Aim: find which of 8 crystals that contain germanium has a mean nearest-neighbour distance of 1.9428 Å, within 0.0300 Å. The mean nearest-neighbour distance is calculated with PET-OMAD-S in UPET, one candidate at a time. The mean atomic mass is already known for each candidate:

| candidate | mean atomic mass (u) |
|---|---|
| Si3Ge3N8 (R3) | 29.59 |
| Si4GeSn (P3m1) | 50.61 |
| Ta2GeC (Immm) | 111.64 |
| CuAg3Ge2S6 (P1) | 60.40 |
| ZrSi3Ge3C (P3m1) | 50.67 |
| Ti2Pd3WGe3 (Amm2) | 90.75 |
| ScAuGe (half-Heusler) | 104.85 |
| RuWGe2 (Heusler) | 107.54 |

Earlier data on crystals that contain germanium: mean atomic mass and mean nearest-neighbour distance mostly rise together. So a higher mean atomic mass points to a larger mean nearest-neighbour distance. This guides the selection.

Run 1 is for ScAuGe. It gives 2.6835 Å. Above the target. Next candidate: Si3Ge3N8, with a lower mean atomic mass of 29.59 u. Result: 1.7662 Å. A straight line through the last two results puts the target at a mean atomic mass of about 44.08 u. Of the candidates left, Si4GeSn comes nearest with 50.61 u, and it gives 2.4005 Å. Status after three runs: no crystal found. The wanted mean atomic mass lies between 29.59 u and 50.61 u, according to the data and the search rule. No candidate left to try has a mean atomic mass in this window. The closest result came from Si3Ge3N8 (1.7662 Å).